**Search over biaxial strain in the (0001) plane for a chosen mean nearest-neighbour distance of Co2Cu (P-3m1)**

Target: a mean nearest-neighbour distance of 2.4548 Å for Co2Cu (P-3m1), within 0.0010 Å. Calculations with MACE-MPA-0 in MACE search over biaxial strain in the (0001) plane. Runs can be made at -2, -1, 0, +1 and +2 % and at no other settings.

The first run, at 0 %, gives 2.4614 Å. Because stretching a crystal usually moves its atoms apart, a value that is too high points to −1 %. That setting gives 2.4547 Å. That is close enough to 2.4548 Å, within tolerance, so no further run is made. Interpolating between runs puts exactly 2.4548 Å at about −0.99 %.